At which pressure does the lattice parameter a of Al8Sn3C3 (C2/m) come to 21.1927 Å, within 0.0400 Å? We answered this with PBEsol calculations in VASP 6.6.1. Only 0, 2.5, 5 and 7.5 GPa are available as settings for the runs.

The first run, at 2.5 GPa, gives 21.5895 Å. It is known that pressure usually shortens the lattice parameters. The result so far was too high, so the next setting was 7.5 GPa. This gave 21.1729 Å.

This meets the target within the tolerance. The search required two runs. An interpolation between the runs places exactly 21.1927 Å at about 7.26 GPa.